Selection of films with (11-20) faces that contain selenium by minimum direct gap

The target is a minimum direct gap of 1.25 eV, with a tolerance of 0.06 eV. The candidates are 12 films with (11-20) faces that contain selenium. The minimum direct gap comes from r2SCAN calculations in the unnamed plane-wave code, one crystal at a time.

The table lists the mean nearest-neighbour distance of each candidate, taken from earlier calculations.

<table>
<tr><th>candidate</th><th>crystal structure</th><th>film</th><th>mean nearest-neighbour distance (Å)</th></tr>
<tr><td>Cd2Hg2Te3Se(11-20)</td><td>R3m</td><td>11.6 Å</td><td>2.733</td></tr>
<tr><td>Pb5Te2Se2S(11-20)</td><td>R3m</td><td>4.4 Å</td><td>2.836</td></tr>
<tr><td>ZnCdSe2(11-20)</td><td>R3m</td><td>4.1 Å</td><td>2.428</td></tr>
<tr><td>Zn4CdTeSe4(11-20)</td><td>R3m</td><td>6.1 Å</td><td>2.453</td></tr>
<tr><td>K2SeBr2O5(11-20)</td><td>–</td><td>12 Å, Se at the surface</td><td>1.957</td></tr>
<tr><td>Mg2Hg2SeS3(11-20)</td><td>R3m</td><td>8.4 Å</td><td>2.443</td></tr>
<tr><td>Mg2Zn3TeSe4(11-20)</td><td>R3m</td><td>4.1 Å</td><td>2.435</td></tr>
<tr><td>ZnHgTeSe(11-20)</td><td>P3m1</td><td>6.4 Å</td><td>2.537</td></tr>
<tr><td>Zn4HgTe2Se3(11-20)</td><td>R3m</td><td>6.2 Å</td><td>2.487</td></tr>
<tr><td>SnPbSe2(11-20)</td><td>R-3m</td><td>8.7 Å</td><td>2.784</td></tr>
<tr><td>ScInSe2(11-20)</td><td>R3m</td><td>5.7 Å</td><td>2.640</td></tr>
<tr><td>ZnSe(11-20)</td><td>R3m</td><td>8.0 Å</td><td>2.392</td></tr>
</table>

The choice is guided by earlier results for films with (11-20) faces that contain selenium. In these, a larger mean nearest-neighbour distance mostly comes with a smaller minimum direct gap.

The first run is for Zn4HgTe2Se3(11-20). Its minimum direct gap is 1.87 eV.

This is too high. A crystal with a larger mean nearest-neighbour distance is next: Cd2Hg2Te3Se(11-20), with 2.733 Å. It gives 0.91 eV.

A linear estimate from the last two results gives a mean nearest-neighbour distance of about 2.646 Å. The closest remaining candidate is ScInSe2(11-20), at 2.640 Å. The result is 1.25 eV.

This crystal is the match. The search took three runs.